A density of 3.754 g/cm³, within 0.200 g/cm³, is the target of this search among 11 crystals that contain niobium. For each candidate, the density is obtained from a separate PBEsol calculation in VASP. The candidates are listed below together with their mean atomic mass, which is known beforehand.

| candidate | structure | mean atomic mass (u) |
|---|---|---|
| K3Ta2NbB2O12 | Amm2 | 39.3 |
| NbMo | CsCl type | 94.4 |
| CsLaTiNbO6 | F-43m | 50.9 |
| TaNbAg2O6 | P4/m | 58.6 |
| TiNb2MoN4 | P-3m1 | 48.2 |
| Sc2TaNbO8 | P2 | 41.0 |
| NbSiGe2Sn2C2 | P3m1 | 66.0 |
| NbIr2MoSi2 | Pmc2_1 | 104.9 |
| SrNb2Pb3O9 | P-3m1 | 69.3 |
| NbSi7C8 | Cm | 24.1 |
| Zr2TiNbSi4 | Pmmm | 54.4 |

Among crystals that contain niobium, earlier results show that the density is mostly higher where the mean atomic mass is higher. The candidates are chosen with this in mind.

The first candidate is Zr2TiNbSi4, for which a density of 5.606 g/cm³ is obtained. A lower mean atomic mass is sought in the next candidate because the last result lies above the target. This leads to K3Ta2NbB2O12, with 39.3 u, which gives 4.968 g/cm³. This result is above the target, so a crystal with a lower mean atomic mass is taken next: NbSi7C8, whose mean atomic mass is 24.1 u. It gives 3.700 g/cm³. With this result inside the tolerance, the crystal is identified as the one sought, after three runs.